### Searching crystals that contain fluorine for a wanted band gap

From 11 crystals that contain fluorine, find one with a band gap of 5.2 eV, to within 0.2 eV. Candidates are calculated singly with LDA in GPAW. All structures come from an earlier relaxation with PBE, a different method. Each candidate's mean atomic mass is listed here:

```
candidate   structure  mean atomic mass (u)
CaLiAlF6        P-31c                 20.89
CaF2             Pnma                 26.02
Ca2PF            R-3m                 32.53
CaLiGaF6        P-31c                 25.64
MgF2             Pa-3                 20.77
SnPb3F10         Pmmm                 66.45
HfGe3F10         Pmmm                 41.88
SnF2         P4_12_12                 52.24
Ba2Hf2N3F3       P4mm                 73.07
MgPb2F6         P-3m1                 61.41
CaLiInF6        P-31c                 30.65
```

Among crystals that contain fluorine, a higher mean atomic mass has mostly gone with a smaller band gap in earlier results, so the search uses this as a guide. The search begins with Ca2PF, which gives 0.9 eV. To bring the value up, CaLiAlF6 is taken next, since its mean atomic mass is lower (20.89 u). The result is 7.3 eV. Next comes CaLiGaF6, whose mean atomic mass of 25.64 u is nearest to 24.71 u, where a straight line through the last two results reaches the target. It gives 6.1 eV. The straight line through the last two points meets the target at a mean atomic mass near 29.20 u. The candidate closest to this is CaLiInF6 (30.65 u): 5.2 eV. Match found. The search is complete after four runs.